# Picking one of the crystals of space group P-3m1 that contain nitrogen by its Debye temperature

This page tracks a search through 15 crystals of space group P-3m1 that contain nitrogen for a Debye temperature of 646.05 K within 10.00 K, with each candidate calculated separately in UPET at the PET-OMat-S level.

Earlier calculations already give the volume per atom of each candidate, as listed in the table below.

```json
[
  {"candidate": "ZrSi2N3", "volume per atom (Å³)": 9.47},
  {"candidate": "VWN2", "volume per atom (Å³)": 9.49},
  {"candidate": "Hf2CrN3", "volume per atom (Å³)": 10.62},
  {"candidate": "Sc2AlN3", "volume per atom (Å³)": 10.50},
  {"candidate": "TiTaCrN3", "volume per atom (Å³)": 9.71},
  {"candidate": "Zr3CN2", "volume per atom (Å³)": 12.47},
  {"candidate": "Sc2GaN3", "volume per atom (Å³)": 10.96},
  {"candidate": "HfTiN2", "volume per atom (Å³)": 11.15},
  {"candidate": "ZrV2N3", "volume per atom (Å³)": 9.92},
  {"candidate": "ZrHf3Al4N8", "volume per atom (Å³)": 10.48},
  {"candidate": "Ti2NbVCr2N6", "volume per atom (Å³)": 9.43},
  {"candidate": "Ti2RuC2N", "volume per atom (Å³)": 9.91},
  {"candidate": "Hf2TiCrN4", "volume per atom (Å³)": 10.92},
  {"candidate": "ZrHfTaN3", "volume per atom (Å³)": 11.50},
  {"candidate": "Sc2InN3", "volume per atom (Å³)": 12.02}
]
```

Among crystals of space group P-3m1 that contain nitrogen, a larger volume per atom has mostly gone together with a lower Debye temperature in earlier results. We use this to choose the next candidate.

1. The search begins with ZrSi2N3, at 777.87 K.
2. That is too high, so a crystal with a larger volume per atom is next: Sc2AlN3, whose volume per atom is 10.50 Å³. It gives 858.76 K.
3. With Sc2AlN3 the value moved the wrong way, so factors other than the volume per atom must play a part. The search goes on. Because the result is too high, we choose Zr3CN2 next, whose volume per atom of 12.47 Å³ is larger. Its value is 640.37 K.

With this result the search is complete, as this crystal is the one we set out to find.